Aim: a crystal among 12 crystals of space group Ibam with a density of 4.47 g/cm³, within 0.10 g/cm³. Method: PBE in VASP, one candidate at a time.

The table lists the known mean atomic mass of each candidate.

| candidate | mean atomic mass (u) |
|---|---|
| PN2 | 20 |
| BeTe2 | 88 |
| SnBi2Sb2 | 156 |
| Zr | 91 |
| AlGa3N2 | 44 |
| SiC | 20 |
| ZnSn2N2 | 66 |
| K2MnRu2 | 67 |
| Rb3YP2 | 68 |
| BP | 21 |
| BeSe2 | 56 |
| In2CdO2 | 75 |

Guide for the search: among crystals of space group Ibam, earlier results show that a higher mean atomic mass mostly comes with a higher density.

The first candidate is In2CdO2, which gives 6.18 g/cm³. The value is above the target. I move to AlGa3N2, whose mean atomic mass is lower (44 u), and obtain 4.42 g/cm³. This crystal is the one I was looking for, so the search ends here.